Here we search 8 crystals of space group P2_1/c for one whose minimum direct gap comes to 4.206 eV within 0.010 eV. Calculations with r2SCAN+rVV10 in VASP are run for one candidate at a time. Before these calculations, the structures had been relaxed with another method, PBE. Here are the candidates with their mean atomic mass, which is known in advance.

<table>
<tr><th>candidate</th><th>mean atomic mass (u)</th></tr>
<tr><td>YTaO4</td><td>55.6</td></tr>
<tr><td>ZrO2</td><td>41.1</td></tr>
<tr><td>HfO2</td><td>70.2</td></tr>
<tr><td>LaTaO4</td><td>64.0</td></tr>
<tr><td>ScTaO4</td><td>48.3</td></tr>
<tr><td>TiO2</td><td>26.6</td></tr>
<tr><td>LuTaO4</td><td>70.0</td></tr>
<tr><td>Sr2ZrHfO6</td><td>54.1</td></tr>
</table>

Our choice was guided by earlier results for crystals of space group P2_1/c, which show that those with a higher mean atomic mass mostly also have a larger minimum direct gap.

1. We start with LaTaO4. Its minimum direct gap is 4.022 eV.
2. The result is below the target. Following the rule of thumb, we turn to a higher mean atomic mass and try LuTaO4 (70.0 u), which gives 4.211 eV.

This crystal is therefore the one we set out to find, with 4.206 eV as the target, and no further candidates needed checking.